The thickness of a film with (001) faces at which ZrO2 (Pnma) attains a prescribed ionisation energy

The ionisation energy of ZrO2 (Pnma) is to be brought to 5.946 eV, within 0.002 eV, by choosing the thickness of a film with (001) faces. Calculations use PBEsol in SIESTA. Only the settings 4.8, 9.7, 14.5 and 19.4 Å are available for calculation.

At 4.8 Å, the first run yields 5.683 eV.
At the starting setting, which lies at one end of the range, the value came out too low. All remaining candidates lie on one side of this setting. Of these, 14.5 Å was run next. Its result is 5.940 eV.
The direction was right, but the step was short. At 19.4 Å, further on, the result is 5.946 eV.
The target is met within the tolerance. The search ends with this run.